# Which of the crystals of space group I-4m2 that contain sulfur has the wanted band gap

Goal: a band gap of 3.7 eV, within 0.1 eV. Candidates: 11 crystals of space group I-4m2 that contain sulfur. Method: HSE06 in VASP, one candidate per run. The geometries used here were relaxed with another method, PBE.

For every candidate, the mean atomic mass is already available:

\begin{tabular}{lr}
\hline
candidate & mean atomic mass (u) \\
\hline
GeSb2S4 & 63 \\
Zn2CdS3 & 57 \\
CdHg4S5 & 108 \\
Hg5TeSe2S2 & 135 \\
Zn4CdS5 & 53 \\
Mg5Se3S2 & 42 \\
Cd5Te2S3 & 91 \\
Cd3Te2S & 104 \\
Zn5TeSe2S2 & 68 \\
Cd5Se3S2 & 86 \\
Zn5Se3S2 & 63 \\
\hline
\end{tabular}

The rule for crystals of space group I-4m2 that contain sulfur is simple. A higher mean atomic mass mostly comes with a smaller band gap. So mean atomic mass guides the search.

1. Hg5TeSe2S2 is calculated first. Its band gap is 0.0 eV.
2. Too low. Next is Zn4CdS5, whose mean atomic mass is lower (53 u). The result is 2.9 eV.
3. The value is too low. A lower mean atomic mass should help, so we try Mg5Se3S2 (42 u). It gives 3.7 eV.

This crystal fits. The search stops here.